**Adjusting biaxial strain in the (0001) plane to reach a chosen strain normal to the plane in Ga4InN5 (R3m)**

The task was to determine at which biaxial strain in the (0001) plane Ga4InN5 (R3m) has a strain normal to the plane of 1.50 % to within 0.10 %. I answered it with LDA runs in VASP 6.6.1. Calculations can be carried out at -3, -1.5, +1.5 and +3 % and at no other setting.

I started at −1.5 % and obtained 0.75 %.

At this point the result is too low. I know that a crystal that is stretched in a plane usually gets thinner across it, so the next setting to try is −3 %. It gave 1.53 %. The result lies within the tolerance of the target, so no further runs are needed.